To determine which of 10 crystals of space group P6/mmm has a Young's modulus of 357.6 GPa (tolerance 10.0 GPa), successive SevenNet-0 calculations were performed in SevenNet 0.13.0, one candidate at a time. The table below gives the mean nearest-neighbour distance of every candidate as known from previous calculations.

| candidate | mean nearest-neighbour distance (Å) |
|---|---|
| LaH2F | 2.3772 |
| SrGdCu10 | 2.5875 |
| InBi2 | 3.2985 |
| Mn3CdGe2 | 2.5133 |
| CdFe | 2.6812 |
| TiB2 | 1.9626 |
| CaLi5 | 2.9809 |
| TaB2 | 2.0107 |
| CaPt6B2 | 2.2597 |
| ThCo2H2 | 2.0319 |

Earlier data for crystals of space group P6/mmm suggest that the mean nearest-neighbour distance and the Young's modulus vary in opposite directions: where the mean nearest-neighbour distance is larger, the Young's modulus is mostly lower. The choice of candidates followed this pattern.

LaH2F was calculated first, with a Young's modulus of 60.1 GPa. To raise the value, a candidate with a smaller mean nearest-neighbour distance was selected. TiB2, with 1.9626 Å, gave 351.7 GPa. This crystal thus satisfies the target of 357.6 GPa and concludes the search.